This search covered 10 germanium-doped crystals and sought a gap between filled and empty levels of 1.64 eV, within 0.09 eV. Each candidate was calculated individually with SG4 using VASP 6.6.1. Earlier calculations had provided the distance to the site's neighbours for every candidate, as summarised in the following table.

| candidate | crystal structure | defect | mean distance to neighbours (Å) |
|---|---|---|---|
| ScSiSe3 | – | Ge-doped, sheet, cell of 40 atoms | 2.356 |
| In3CuP2Te2 | P-4m2 | Ge-doped, cell of 32 atoms | 2.572 |
| SiC | P3m1 | Ge-doped, cell of 70 atoms | 2.184 |
| Ca3SnO | Pm-3m | Ge-doped, cell of 40 atoms | 3.346 |
| SrSnO3 | Imma | Ge-doped, cell of 30 atoms | 1.938 |
| CdCu2SiS4 | Pmn2_1 | Ge-doped, cell of 32 atoms | 2.238 |
| SrSiO3 | cubic perovskite | Ge-doped, cell of 40 atoms | 1.895 |
| ZnSnO3 | R3c | Ge-doped, cell of 40 atoms | 1.948 |
| ZrSiO4 | I4_1/amd | Ge-doped, cell of 36 atoms | 1.732 |
| ZnCuAgSiTe4 | I-4 | Ge-doped, cell of 32 atoms | 2.632 |

For germanium-doped crystals, earlier results indicated that the gap between filled and empty levels was mostly smaller when the distance to the site's neighbours was larger. The choice of candidates followed this trend. We began with Ge-doped In3CuP2Te2, which gave 0.00 eV. As the result was too low, Ge-doped ZnSnO3 followed, with a smaller distance to the site's neighbours of 1.948 Å. It gave 1.22 eV. From a straight line through the two latest results, the target was expected near a distance to the site's neighbours of 1.733 Å. We therefore calculated Ge-doped ZrSiO4, with 1.732 Å, and obtained 4.69 eV. A linear estimate based on the last two results gave a distance to the site's neighbours of about 1.922 Å. The candidate Ge-doped SrSnO3, with 1.938 Å, was closest and resulted in 1.69 eV. The target was met by Ge-doped SrSnO3, at 1.69 eV, after four runs.